# Finding a target formation energy among crystals that contain hafnium

This search goes through 11 crystals that contain hafnium to find one with a formation energy of -0.6717 eV/atom within 0.1000 eV/atom. Candidates are calculated one by one using PBE in VASP 6.6.1. Here are the mean nearest-neighbour distances of the candidates, all from earlier calculations.

\begin{tabular}{lrr}
\hline
candidate & structure & mean nearest-neighbour distance (Å) \\
\hline
HfMoO4 & P2\_1 & 2.058 \\
HfTiNb2Ge8 & C222 & 2.664 \\
Hf2SiGe & Pmmm & 2.728 \\
HfMoPb3O7 & I4mm & 2.175 \\
Hf3Ge & Pm-3n & 2.801 \\
HfNbW2C4 & Pmm2 & 2.204 \\
Zr3Hf2O10 & I4/mmm & 2.205 \\
HfTaAlC & P-3m1 & 2.387 \\
Hf2CuPt & P4/mmm & 2.834 \\
Hf3Ti4NbSi8 & Pmm2 & 2.640 \\
HfNbO4 & Pmmn & 2.047 \\
\hline
\end{tabular}

We can use a trend from earlier results here. For crystals that contain hafnium, those with a larger mean nearest-neighbour distance mostly also have a higher formation energy. For HfNbO4, the first crystal we try, the result is -2.9159 eV/atom. We are below the target. The next crystal, Hf3Ti4NbSi8, has a larger mean nearest-neighbour distance (2.640 Å) and gives -0.4620 eV/atom. That is too high, so we move to a crystal with a smaller mean nearest-neighbour distance: HfTaAlC, at 2.387 Å. It gives -0.6385 eV/atom. This crystal meets the target of -0.6717 eV/atom within the tolerance, so we stop after three runs.